### Solution sheet: minimum direct gap of crystals that contain silicon

We look for a crystal with a minimum direct gap of 6.3 eV, allowing 0.2 eV. There are 15 candidates, all crystals that contain silicon. The calculations use rSCAN in VASP, one candidate at a time. Before these calculations, the structures were relaxed with PBEsol. The mean atomic mass of each candidate is already known:

<table>
<tr><th>candidate</th><th>structure</th><th>mean atomic mass (u)</th></tr>
<tr><td>Si2GeO6</td><td>C2</td><td>24.98</td></tr>
<tr><td>HfSi3O8</td><td>P2/m</td><td>32.56</td></tr>
<tr><td>TiSiO4</td><td>P2_1</td><td>23.32</td></tr>
<tr><td>FeSi</td><td>P2_13</td><td>41.97</td></tr>
<tr><td>Hf3Si3N8</td><td>Pm</td><td>52.27</td></tr>
<tr><td>Si7SnC8</td><td>R3m</td><td>25.71</td></tr>
<tr><td>HfNiSi</td><td>half-Heusler</td><td>88.42</td></tr>
<tr><td>ScTaSi2O8</td><td>I-4m2</td><td>34.17</td></tr>
<tr><td>Zr2SiGeO8</td><td>Pmmm</td><td>34.26</td></tr>
<tr><td>Si3Sn</td><td>P-4m2</td><td>50.74</td></tr>
<tr><td>Zr2HfSiO8</td><td>Pmmm</td><td>43.08</td></tr>
<tr><td>SiO2</td><td>rutile</td><td>20.03</td></tr>
<tr><td>SiO2</td><td>C2</td><td>20.03</td></tr>
<tr><td>SiC</td><td>wurtzite</td><td>20.05</td></tr>
<tr><td>SiGe</td><td>Pmma</td><td>50.36</td></tr>
</table>

The rule for crystals that contain silicon is simple. A higher mean atomic mass mostly comes with a smaller minimum direct gap. So mean atomic mass guides the search. We begin with Zr2HfSiO8 and get 2.2 eV. That is too low. So a crystal with a lower mean atomic mass is next: SiO2 (rutile), with 20.03 u. It gives 6.3 eV. This is the crystal we were looking for.